At which pressure does the density of GaAs (Pa-3) come to 6.078 g/cm³, within 0.020 g/cm³? The question is addressed by calculations with PBEsol, carried out in VASP 6.6.1. Calculations are available only at 0, 1, 2 and 4 GPa, so the question can be answered only for these settings.

The search begins at 0 GPa, where the result is 5.775 g/cm³. Given that pressure raises the density, and that the present value is too low, the setting 2 GPa follows. Its result is 5.937 g/cm³. From a straight line through the latest two points, the target is expected at about 3.7 GPa. The next run therefore uses 4 GPa, the closest available setting, and yields 6.085 g/cm³. The result is close enough to the target value of 6.078 g/cm³, so the search ends after three runs.